The question here is which of the 16 crystals that contain gallium comes to a minimum direct gap of 0.69 eV, to within 0.08 eV. Calculations are done one candidate at a time, with PBE in CP2K. The candidates and their formation energies, as obtained in earlier calculations, are as follows:

```
candidate    structure  formation energy (eV/atom)
ScGaO3             R3m                       −2.44
ZnGa2O4         spinel                       −1.75
Ga2B3As2N3          Cm                       −0.13
GaAgTe2          I-42d                       −0.29
Al4GaAs4P          R3m                       −0.50
AlGaO3          Pmn2_1                       −2.27
LuAlGa2S6           R3                       −1.02
ScAlGaN3          Imm2                       −1.02
Al3Ga3In2N8         Pm                       −0.62
Sc3GaIn2N6          Cm                       −0.90
Al4GaInN6           Cm                       −0.95
ScGa3In4N8          Pm                       −0.30
Sc3GaIn2N6          R3                       −0.91
LuGaO3             R32                       −2.56
CaGaGeH           P3m1                       −0.42
AlGa4P5          I-4m2                       −0.49
```

Among crystals that contain gallium, a higher formation energy has mostly gone with a smaller minimum direct gap in earlier results. The search used this as a guide.

First candidate: Al3Ga3In2N8, 1.04 eV. To bring the value down, a candidate with a higher formation energy is needed. ScGa3In4N8, whose formation energy is −0.30 eV/atom, gives 0.44 eV. On a linear estimate the target corresponds to a formation energy of about −0.43 eV/atom. Among those left, CaGaGeH lies closest with −0.42 eV/atom. Its result is 0.74 eV. As this is close enough to the target of 0.69 eV, no further crystals were examined.